### A screen of crystals of four elements for a chosen formation energy

Using PBEsol in VASP 6.6.1, the formation energy was computed candidate by candidate to find, among 10 crystals of four elements, one at -1.611 eV/atom within 0.060 eV/atom. The table below gives the known mean atomic mass of each candidate.

| candidate | structure | mean atomic mass (u) |
|---|---|---|
| ZrTiCo2Bi2 | P-4m2 | 112.5 |
| YZrTaV | Pmm2 | 103.0 |
| HgSiH2O4 | Pm | 36.8 |
| LiGaAgPt | F-43m | 94.9 |
| Li3TaNb2O9 | Cm | 35.4 |
| Cd5HgSe3S3 | Cm | 91.3 |
| Ga4NiCu4Au | P4mm | 78.9 |
| Al2Ga2InP5 | Pm | 46.3 |
| Mn2CoNiSb2 | R3m | 78.5 |
| Ti2NbVN4 | C2/m | 37.0 |

Earlier results for crystals of four elements showed that those with a higher mean atomic mass mostly had a higher formation energy. This trend guided the choice of candidates.

The calculation for Mn2CoNiSb2, the first candidate, yielded -0.141 eV/atom. To lower the result, we selected Li3TaNb2O9, whose mean atomic mass of 35.4 u was lower, and obtained -2.624 eV/atom. The last two results, joined by a straight line, pointed to a mean atomic mass of about 53.0 u. Among those left, Al2Ga2InP5 was closest at 46.3 u, and it gave -0.412 eV/atom. From a straight line through the two latest results, the target was expected near a mean atomic mass of 40.4 u. We therefore calculated Ti2NbVN4, with 37.0 u, and obtained -1.583 eV/atom. This crystal was therefore identified as the one sought, and the search ended after four runs.